The target is a band gap of 5.282 eV for CaCO3 (Pnma), with a tolerance of 0.006 eV. We vary the biaxial strain in the (010) plane and calculate each setting with r2SCAN in VASP 6.6.1. The crystal structures had been relaxed with PBE before these calculations. Only the settings -1, 0, +1 and +2 % can be computed, and the search is restricted to these values.

The search begins at 0 %, with a result of 5.366 eV.

Too high so far. We need a second point to see the trend, and a run at -1 % gives 5.404 eV.

Following a straight line through the last two runs leads to roughly +2.2 %. The closest available setting, +2 %, yields 5.282 eV.

That is close enough to the target of 5.282 eV, and the search stops after three runs.